### A search of crystals that contain arsenic for a given maximum zone-centre phonon frequency without LO shift

Among 9 crystals that contain arsenic, one is to be found whose maximum zone-centre phonon frequency without LO shift equals 359 cm⁻¹ within a tolerance of 8 cm⁻¹. The candidates are calculated one after another, with PET-OMat-S in UPET.

The table below lists the bulk modulus of the candidates, taken from earlier calculations.

| candidate | bulk modulus (GPa) |
|---|---|
| Al2InSbAs2 (P3m1) | 53.51 |
| Al2GaSb2As (Pm) | 51.42 |
| Al2InAs2N (I-4m2) | 80.25 |
| B3SbAsP (Imm2) | 122.13 |
| Fe2Cu2SbAs (P4mm) | 93.49 |
| GaIn2SbAs2 (Imm2) | 47.04 |
| Al2GaAs2P (Cm) | 69.31 |
| AlGa2SbAs2 (Imm2) | 54.79 |
| Ga2In4SbAs5 (C2) | 48.78 |

Among crystals that contain arsenic, a higher bulk modulus has mostly been found to go with a higher maximum zone-centre phonon frequency without LO shift. The choice of candidates is guided accordingly.

The first candidate is Al2InAs2N, and its maximum zone-centre phonon frequency without LO shift is found to be 434 cm⁻¹. As the result is too high, Al2GaAs2P is taken next, its bulk modulus of 69.31 GPa being lower. The calculation gives 407 cm⁻¹. If the last two results are joined by a straight line, the target corresponds to a bulk modulus of roughly 49.86 GPa. Among those not yet calculated, Ga2In4SbAs5 (48.78 GPa) is nearest, and the result is 223 cm⁻¹. The value lies below the target. A candidate with a higher bulk modulus is therefore needed, and AlGa2SbAs2, with 54.79 GPa, is calculated, giving 343 cm⁻¹. On the basis of the results obtained and the rule used to guide the search, the required crystal is expected to have a bulk modulus between 54.79 GPa and 69.31 GPa. None of the candidates not yet calculated falls within this interval. The closest value found is that of AlGa2SbAs2, 343 cm⁻¹, and the search is therefore ended after four runs.